Search over pressure for the target bulk modulus of AlP (zinc blende)

This search looks for the pressure at which the bulk modulus of AlP (zinc blende) comes to 96.0 GPa, within 1.0 GPa, using PET-OMAD-S in UPET. Only the settings 0, 1.5, 3 and 6 GPa are available for runs.

We start at 0 GPa and obtain 82.8 GPa. The opening run at the extreme setting falls short of the target. This leaves settings on one side only, and 1.5 GPa comes next, with a result of 89.1 GPa. A straight line through the last two runs reaches the target at about 3.1 GPa. The nearest available setting is 3 GPa, which gives 95.5 GPa. This lies within the tolerance of the target, so the search ends here.